## Finding the biaxial strain in the (001) plane that gives SrPt2As2 (P4/nmm) a chosen strain normal to the plane

Our question is at what biaxial strain in the (001) plane the strain normal to the plane of SrPt2As2 (P4/nmm) reaches -3.20 %, allowing a tolerance of 0.30 %. To answer it, we run calculations with MACE-MPA-0 in MACE. Only -3, -1.5, +1.5 and +3 % are available as settings for the runs, and any answer must be chosen from among them.

The first run is made at -1.5 % and gives a value of 1.72 %.

Because the current value is too high, we need to push it the other way. Here a basic physical fact helps: a crystal that is stretched in a plane usually gets thinner across it. Following it, we choose +3 % and obtain -3.17 %.

That result is close enough to the target, -3.20 %, and the search ends after two runs.